Which of 13 crystals of space group R3m that contain oxygen has a density of 3.085 g/cm³, within 0.200 g/cm³? Candidates were calculated one after another with MACE-MPA-0 in MACE. Each candidate's mean atomic mass, known in advance, appears in the table below.

\begin{tabular}{lr}
\hline
candidate & mean atomic mass (u) \\
\hline
HfSnPb2O6 & 80.76 \\
ScGe3H3O6 & 27.84 \\
CdSnO2 & 65.78 \\
Mg4Se3O & 43.77 \\
Zr3Sn2Pb5O15 & 71.48 \\
ScInCdO4 & 48.03 \\
Mg2Zn5O7 & 34.82 \\
MgAlIn3CdO8 & 45.44 \\
Na2Li2SO & 17.99 \\
LaLuCO & 85.47 \\
GaAsO3 & 38.53 \\
Mg2HfTiO6 & 37.10 \\
HfPbO3 & 86.74 \\
\hline
\end{tabular}

Earlier results for crystals of space group R3m that contain oxygen show that those with a higher mean atomic mass mostly have a higher density, and this trend guided the choice of candidates. We began with Na2Li2SO, whose density comes out as 1.868 g/cm³. Being too low, the value calls for a higher mean atomic mass. For ScGe3H3O6, with 27.84 u, the result is 3.275 g/cm³. This crystal is therefore the one sought, and the search ended after two runs.